The search looks among 8 crystals that contain lithium for one with a formation energy of −1.51 eV/atom ± 0.07 eV/atom. Candidates are calculated one by one with PBE+D3(BJ) in CP2K 2026.2.

The mean atomic mass of each candidate is already known and listed below.

| candidate | structure | mean atomic mass (u) |
|---|---|---|
| Li2GePbSe4 | I-4 | 76.20 |
| Li2ZnGeO4 | C2/m | 26.99 |
| Li2MgGeO4 | C2/m | 21.85 |
| LiAlBr2Cl2 | Cm | 44.10 |
| LiAsO2 | R-3m | 28.46 |
| Li2Al3Ga | Pmmm | 27.42 |
| LiInBi8Te14 | P2/m | 149.17 |
| NaLiCl2 | R-3m | 25.21 |

For crystals that contain lithium, earlier results indicate that the formation energy is mostly higher where the mean atomic mass is higher. The choice of candidates follows this trend.

The first candidate is NaLiCl2, with a formation energy of −1.99 eV/atom. Below target, so the search moves to LiAlBr2Cl2, with a higher mean atomic mass (44.10 u), and obtains −1.62 eV/atom. To bring the value up, Li2GePbSe4 is chosen for its higher mean atomic mass of 76.20 u. It yields −0.62 eV/atom. No untried candidate has a mean atomic mass between 44.10 u and 76.20 u, the range that the results and the search rule point to. The search therefore ends without a result after three runs. The closest computed value was LiAlBr2Cl2's, −1.62 eV/atom.